Search over share of Sn replaced by Zr for a specified volume per atom of SnO2 (rutile)

The aim is to establish, by HSE06 calculations in VASP, the share of Sn replaced by Zr at which the volume per atom of SnO2 (rutile) equals 12.521 Å³ to within 0.030 Å³. Only the settings 0, 25, 50, 75 and 100 % are available for calculation.

The initial run was made at 100 % and gave 12.772 Å³. Because the first setting was at the edge of the range and its value was too high, the remaining settings all lie in one direction. 50 % follows and returns 12.453 Å³. The results at 50 % and 100 % straddle the target. A run at 75 %, in between, gives 12.619 Å³. No available setting is acceptable. The results for 50 % and 75 %, adjacent in the range, lie either side of the target of 12.521 Å³ but both outside tolerance. 50 % gives the nearer value, 12.453 Å³, and linear interpolation suggests about 60 %.